### Finding the strain along [001] under uniaxial stress that gives Cs2InAgF6 (Fm-3m) the wanted uniaxial stress

We want to find the strain along [001] under uniaxial stress that brings the uniaxial stress of Cs2InAgF6 (Fm-3m) to -1.7 GPa, within 0.1 GPa. The uniaxial stress is calculated with r2SCAN, using VASP 6.6.1. Runs are possible at -3, -1.5, +1.5 and +3 % and at no other setting.

We start at +1.5 %, which gives 0.6 GPa. The value so far is too high. Since more stretching needs more tensile stress, the next run moves to -3 %, which gives -1.7 GPa. This is within the tolerance, so the search ends here after two runs.